This search looked for the strain along [100] under uniaxial stress that brought the uniaxial stress of AlBP2 (P-4m2) to -4.42 GPa, within 0.40 GPa, using PBEsol calculations in Quantum ESPRESSO. The settings open to the runs were limited to -2, -1, +1 and +2 %.

The first calculation was done at -1 % and gave -2.07 GPa. At this point the result was too high. It is known that more stretching needs more tensile stress, so the search moved to -2 %. This gave -4.28 GPa. This met the target within the tolerance. In all, two runs were made.